At which share of S replaced by Te does the volume per atom of CdHgSeS (R3m) come to 31.452 Å³, within 0.200 Å³? Calculations with PBEsol in VASP are used to answer this. The available settings were limited to 0, 25, 50, 75 and 100 %.

With the setting at 25 %, the first result is 27.972 Å³.

Since the value is below the target and a single run gives no direction, a second run follows at 50 %, giving 29.118 Å³.

The last step went the right way but not far enough, so the next run is at 75 %, further on. It gives 30.308 Å³.

According to a straight line through the two latest runs, the target should be met near 99 %. The nearest setting, 100 %, gives 31.523 Å³.

Here the target of 31.452 Å³ is met within the tolerance, after four runs in total.